My goal was a mean nearest-neighbour distance of 1.936 Å for TiO2 (P4_2/mnm), within 0.001 Å, by adjusting the strain along [001] under uniaxial stress. I did the calculations in the unnamed plane-wave code at the r2SCAN level. The settings available to me are -2.4, -1.6, -0.8 and 0 %, and nothing in between.

Starting at −2.4 %, I got a value of 1.930 Å. The last result was too low, and since stretching a crystal usually moves its atoms apart, −1.6 % was the sensible next setting. That run gave 1.936 Å. This meets the target of 1.936 Å within the tolerance, and I ended the search after two runs.